The density of Zr10CrSb5 (I422) as a function of the strain along [110] under uniaxial stress

For Zr10CrSb5 (I422), the density depends on the strain along [110] under uniaxial stress. The aim is a density of 7.80 g/cm³, within 0.01 g/cm³. We calculate it with PBEsol in VASP 6.6.1. Runs are possible at -1, 0, +1 and +2 %, and at no other setting.

At 0 %, the starting point, the value is 7.77 g/cm³. The current value is too low. We recall that stretching a crystal usually lowers its density. This points to -1 % as the next setting, and the calculation gives 7.80 g/cm³. The target of 7.80 g/cm³ is thus met. The search required two runs.